Here the task is to find which strain along [001] under uniaxial stress gives SrSnO3 (cubic perovskite) a minimum direct gap of 1.279 eV, within 0.010 eV, and rev-vdW-DF2 calculations in CP2K do the work. Keep in mind, though, that runs are possible at -2, -1, 0, +1 and +2 % and nowhere in between.

Our opening run at 0 % yields 1.420 eV. Too high, but one run alone doesn't show the direction, so we try -1 % next and get 1.492 eV. The linear estimate from the last two runs is about +2.0 %. We take +2 %, as close as we can get, which gives 1.279 eV. That result is within the tolerance, and the search ends.